# Screening crystals of two elements for a target density

This search goes through 11 crystals of two elements to find one with a density of 5.5 g/cm³ within 0.4 g/cm³. The calculations use r2SCAN in VASP 6.6.1, one crystal at a time.

Known values of the mean atomic mass for the candidates are collected in this table.

| candidate | structure | mean atomic mass (u) |
|---|---|---|
| VBe12 | I4/mmm | 12 |
| Al5Ni4 | I4/mmm | 41 |
| NbO2 | Pa-3 | 42 |
| MgS | P6_3mc | 28 |
| AlAs | NiAs type | 51 |
| MgCl2 | Pna2_1 | 32 |
| HfSi2 | I4/mmm | 78 |
| TiPt3 | Cu3Au type | 158 |
| InF3 | Fm-3m | 43 |
| AlGa3 | Cu3Au type | 59 |
| Nb3W | Fm-3m | 116 |

Among crystals of two elements, a higher mean atomic mass has mostly gone together with a higher density in earlier results. The search uses this as a guide.

The search begins with HfSi2. Its calculated density is 8.2 g/cm³.

That is above the target, so we choose AlAs, whose mean atomic mass of 51 u is lower. It gives 4.7 g/cm³.

A straight line through the last two results places the target at a mean atomic mass of about 57 u. The closest remaining candidate is AlGa3 (59 u), which gives 5.7 g/cm³.

Since this is within the tolerance of the target, no further crystals need to be examined.